CdO (zinc blende): lattice parameter a against share of Cd replaced by Y

At which share of Cd replaced by Y does the lattice parameter a of CdO (zinc blende) reach 5.1605 Å, within 0.0020 Å? Calculations with MACE-MPA-0 in MACE answer this. We can run at 0, 6.25, 12.5 and 25 %. No other settings are possible.

We start at 25 %. The result is 5.1931 Å.

The first run at an extreme setting gave a value that was too high. This leaves settings on one side only. We therefore try 6.25 %. The result is 5.1597 Å. This is within the tolerance of the target, 5.1605 Å. The search ends here, after two runs.